Finding the biaxial strain in the (100) plane that gives W4Mo (Fmmm) a chosen density

My aim was to find the biaxial strain in the (100) plane for which the density of W4Mo (Fmmm) comes to 17.448 g/cm³ with an accuracy of 0.010 g/cm³. I did this with PBE in VASP 6.6.1. My calculations are limited to the settings -1.5, -1, -0.5 and 0 %.

I started at 0 % and got 17.152 g/cm³. The value so far was too low. Since stretching a crystal usually lowers its density, I moved to −0.5 %, which gave 17.252 g/cm³. I drew a straight line through my last two results, which crosses the target near −1.48 %. The nearest setting available was −1.5 %, giving 17.450 g/cm³. The result is within the tolerance, which ended the search after three runs.